For LaYAl2O6 (R32), the strain along [0001] under uniaxial stress is sought at which the transverse strain equals 0.398 % to within 0.040 %. The calculations employ PBE and were run in Quantum ESPRESSO. Runs are possible at -2, -1, +1 and +2 % and at no other settings.

The initial run was made at −1 % and produced 0.182 %. Because a crystal that is stretched in one direction usually shrinks across it, a value that is too low indicates which side of the range to pursue. The run at −2 % was chosen on that basis and yields 0.373 %. With 0.373 % at −2 %, the target has been met, after two runs.